### Finding a crystal with a wanted band gap among crystals of space group Cm that contain sulfur

We searched 11 crystals of space group Cm that contain sulfur for a band gap of 0.604 eV within 0.020 eV, calculating one candidate at a time with LDA in VASP 6.6.1. Relaxation of the structures was done earlier with PBE.

The known mean atomic mass of each candidate:

```
candidate  mean atomic mass (u)
GeSnS2                    63.86
Zn6Te5S                   88.53
Zn2CdSe2S                 72.20
Zn3CdSeS3                 60.46
Ge5Te4S                   90.56
Ag4GeCS6                  59.04
Ge2TeS                    76.23
Ge2SnTe2S                 91.87
Ge4SnTe4S                 95.17
ScInS3                    51.19
Cd4SeS3                   78.10
```

For crystals of space group Cm that contain sulfur, earlier results mostly pair a higher mean atomic mass with a smaller band gap, and this guides the search. The first candidate is ScInS3, with a band gap of 0.950 eV. Too high. Next is Ge2TeS, with the higher mean atomic mass of 76.23 u, giving 0.612 eV. That is within tolerance. This crystal is the one looked for, and the search ends.